### Tuning the density of Si2GeSn (P3m1) by varying the biaxial strain in the (10-10) plane

Which biaxial strain in the (10-10) plane brings the density of Si2GeSn (P3m1) to 4.29 g/cm³ within 0.01 g/cm³? PET-MAD-S 1.6 runs in UPET decide it. Settings other than -1.2, 0, +1.2 and +2.4 % cannot be run.

The first setting, 0 %, gives 4.23 g/cm³.

The result so far is too low, and stretching a crystal usually lowers its density. −1.2 % is therefore next and gives 4.29 g/cm³.

This is within tolerance, and the search ends after two runs.